This entry looks for a density of states near the Fermi level of 0.43 states/eV per atom, to within 0.04 states/eV per atom, among 12 films that contain titanium, calculating one candidate at a time with PBE in GPAW 26.7.0.

Earlier calculations already give the mean nearest-neighbour distance of every candidate, listed below.

| candidate | crystal structure | film | mean nearest-neighbour distance (Å) |
|---|---|---|---|
| TiNbGe2(010) | Cmmm | 7.2 Å | 2.637 |
| Ti2Nb9(111) | – | 10 Å, Ti at the surface | 2.716 |
| Ti9Nb2(10-10) | – | 14 Å, Nb at the surface | 2.656 |
| TiNbSi2(100) | Immm | 7.2 Å | 2.575 |
| TiAl6Mo(010) | C2/m | 3.8 Å | 2.622 |
| TiTaB2(10-10) | R-3m | 4.7 Å | 2.200 |
| TiN(001) | rock salt | 6.4 Å | 2.064 |
| HfTiSiC(010) | Pmc2_1 | 14.4 Å | 2.252 |
| HfTi2C3(10-10) | P-3m1 | 8.2 Å | 2.083 |
| TiTaRe2(110) | Heusler | 8.9 Å | 2.683 |
| Ti2Ni(111) | antifluorite | 13.5 Å | 2.517 |
| TiPt(100) | Pmma | 6.9 Å | 2.691 |

Earlier results for films that contain titanium show that those with a larger mean nearest-neighbour distance mostly have a higher density of states near the Fermi level. This guides the choice among the candidates.

A first calculation on TiNbSi2(100) returns 0.69 states/eV per atom.

With the value too high, Ti2Ni(111) comes next for its smaller mean nearest-neighbour distance of 2.517 Å, and it gives 1.75 states/eV per atom.

So the rule of thumb fails for Ti2Ni(111), whose result moved away from the target. Other factors besides mean nearest-neighbour distance are at work, and the search continues. With the value too high, TiN(001) comes next for its smaller mean nearest-neighbour distance of 2.064 Å, and it gives 0.41 states/eV per atom.

This is the crystal we were looking for, so the search stops here.